The question is at which thickness of a film with (100) faces the electron affinity of SiO2 (rutile) reaches 3.772 eV, within 0.020 eV. We answer it with revTPSS calculations in VASP 6.6.1. The atoms sit where a prior r2SCAN relaxation put them. Any run has to use one of 4.2, 6.3, 8.4 and 10.5 Å. Settings in between are not available.

Starting from 10.5 Å, we obtain 3.601 eV.

The first run used a setting at the end of the range. Its result was too low. Only settings on one side remain. The next run uses 8.4 Å. It gives 3.660 eV.

That step went the right way but not far enough, so we go on to 6.3 Å. It gives 3.770 eV.

The result matches 3.772 eV within the tolerance, which ends the search after three runs.

Here are all of those runs together, in the order we ran them.

```
thickness (Å)  electron affinity (eV)
10.5                            3.601
8.4                             3.660
6.3                             3.770
```